We want to find the biaxial strain in the (001) plane at which the density of La2WO6 (I-42m) reaches 6.03 g/cm³, within 0.01 g/cm³. To answer this, we run calculations with PBE in SIESTA. Only the settings -2, -1, 0, +1 and +2 % are open to us for calculations.

We start at 0 % and obtain 6.09 g/cm³.

The current value is too high, and stretching a crystal usually lowers its density. The next setting is therefore +1 %. It returns 6.04 g/cm³. This meets the target of 6.03 g/cm³ within the tolerance, and the search finishes after two runs.